**A search for a set density across crystals that contain carbon**

We calculate the density of 14 crystals that contain carbon one by one with BEEF-vdW in VASP 6.6.1 until one lands within 0.5 g/cm³ of 4.1 g/cm³.

The table below lists the known mean atomic mass of each candidate.

```
candidate     structure  mean atomic mass (u)
Hf2TaC3          I4/mmm                    96
Se2C          CdI2 type                    57
TaW2CN2              Cm                    98
Ga4CN2O           I-42m                    42
HfTa3CN3          Pm-3m                    97
Mg2C       antifluorite                    20
V3CN2              Immm                    32
TaAlMoC          P6_3mc                    79
WSiC2            P6_3mc                    59
TaV3C4            Pm-3m                    48
VC            rock salt                    31
CO2                Pnma                    15
Zr4C3N            Pm-3m                    52
Zr3CN2             Immm                    52
```

The choice draws on earlier results for crystals that contain carbon: where the mean atomic mass is higher, the density is mostly higher as well.

The first candidate is CO2, with a density of 1.5 g/cm³. Below target. Next comes V3CN2, with a higher mean atomic mass (32 u), and the result is 6.0 g/cm³. The straight line through the two latest results hits the target near a mean atomic mass of 25 u. Mg2C, at 20 u, is the nearest remaining choice and returns 2.5 g/cm³. Fitting a straight line to the last two points gives a mean atomic mass of roughly 25 u. Of the remaining crystals, VC comes closest at 31 u. It yields 5.8 g/cm³. The search ends without a match. The results so far and the search rule put the wanted crystal at a mean atomic mass between 20 u and 31 u, but no untried candidate falls in that range. The closest result belongs to Mg2C, at 2.5 g/cm³.